The aim is to identify, from 10 crystals that contain scandium, a crystal whose effective electron mass equals 0.28 mₑ with a tolerance of 0.01 mₑ. Candidates are calculated one after another with WC in FLEUR. Structural relaxation was carried out beforehand at the PBE level. Earlier calculations provide the minimum direct gap for every candidate, as summarised in the following table.

```
candidate  structure  minimum direct gap (eV)
YSc2InN4       I-4m2                     0.73
Sc2CdO4       spinel                     2.65
Sc2O3           R-3c                     4.22
Sc4GaN5         C2/m                     1.24
Y2ScGaN4        R-3m                     1.39
ScSbO4          Cmmm                     1.38
Sc2AlInN4       P3m1                     1.59
Y6ScInN8        P2/m                     0.46
Y2ScInN4      I4/mmm                     0.44
ScInN2          P3m1                     1.30
```

Among crystals that contain scandium, previous calculations show that a larger minimum direct gap generally accompanies a larger effective electron mass. The selection is informed by this correlation.

The search starts with Y2ScInN4, yielding 0.11 mₑ. Since the result lies below the target, the next candidate should have a larger minimum direct gap. The choice is YSc2InN4 (I-4m2) (0.73 eV), giving 0.30 mₑ. A linear estimate based on the two latest results gives a minimum direct gap of about 0.70 eV. The closest remaining crystal, Y6ScInN8 (0.46 eV), yields 0.23 mₑ. The search concludes without identifying a suitable crystal. The data gathered so far, together with the search criterion, place the required minimum direct gap in the range 0.46 eV to 0.73 eV, yet no candidate still awaiting calculation lies in this range. The nearest value, 0.30 mₑ, belongs to YSc2InN4 (I-4m2).